Of 13 crystals that contain calcium, which reaches a bulk modulus of 121.1 GPa, within 4.0 GPa? Calculations with MACE-MPA-0 in MACE 0.3.16 answer this, one candidate at a time.

Earlier calculations give the mean nearest-neighbour distance for each candidate, as follows.

| candidate | structure | mean nearest-neighbour distance (Å) |
|---|---|---|
| CaHfRu4Ge4 | C2/m | 2.546 |
| CaRu2O6 | P-31m | 2.015 |
| CaMn2Ga2 | I4/mmm | 2.647 |
| K2Ca2BiAs | P4mm | 3.193 |
| BaCaHf2O6 | Fm-3m | 2.249 |
| Ca2LiGaO4 | P4/mmm | 2.065 |
| CaSnSe2 | R-3m | 3.014 |
| SrCaC2O6 | R-3 | 1.532 |
| CaMgTi2P4 | P4/mmm | 2.614 |
| BaCaGe2O6 | P4/mmm | 2.078 |
| Sr2CaPbO | P4/mmm | 2.741 |
| CaY2CrO6 | R-3 | 2.045 |
| CaCdHg6S8 | P-42m | 2.602 |

Earlier results for crystals that contain calcium show that a larger mean nearest-neighbour distance mostly goes with a lower bulk modulus. This guides the choice of candidates.

For BaCaGe2O6, the first candidate, the bulk modulus is 158.8 GPa. This is too high, so the next candidate has a larger mean nearest-neighbour distance: CaHfRu4Ge4, with 2.546 Å. It gives 123.1 GPa. This is within the tolerance, and the search stops at this crystal after two runs.